At which share of Nb replaced by Ta does the density of NbBi (I4_1md) reach 10.7 g/cm³, within 0.2 g/cm³? We answer this with PBE calculations in GPAW 26.7.0. Only the settings 0, 25, 50, 75 and 100 % are available for runs.

Starting at 75 %, the result is 13.2 g/cm³. That is too high, and one run does not show which way to go, so a second run is made at 100 %. It gives 14.0 g/cm³. This step increased the distance to the target, so we try 50 % instead and get 12.4 g/cm³. This moves toward the target without reaching it. Going on to 0 % gives 10.8 g/cm³. With this result inside the tolerance, the search is complete.